Goal: a mean nearest-neighbour distance of 2.583 Å ± 0.010 Å among 8 crystals of space group P3m1 that contain sulfur. Candidates are calculated one by one (vdW-DF-cx, SIESTA). The mean atomic mass, already known, is listed for each candidate:

| candidate | mean atomic mass (u) |
|---|---|
| MgZnSeS | 50.18 |
| Zn6Se5S | 68.27 |
| Cd6Se5S | 91.78 |
| Hg6Se5S | 135.87 |
| BeCdSeS | 58.11 |
| NbReTe3S | 115.66 |
| ScInCS | 50.96 |
| HfNbTe3S | 114.38 |

Guide: for crystals of space group P3m1 that contain sulfur, earlier results show a larger mean nearest-neighbour distance mostly where the mean atomic mass is higher. Start with MgZnSeS: 2.416 Å. Too low. Next is Zn6Se5S, whose mean atomic mass is higher (68.27 u). Result: 2.443 Å. The result is too low. Cd6Se5S, with the higher mean atomic mass of 91.78 u, follows and gives 2.632 Å. After three runs, the search ends without a match for 2.583 Å. By the results and the guiding rule, the mean atomic mass should fall between 68.27 u and 91.78 u. No untried candidate has a mean atomic mass there. The nearest result was that of Cd6Se5S, at 2.632 Å.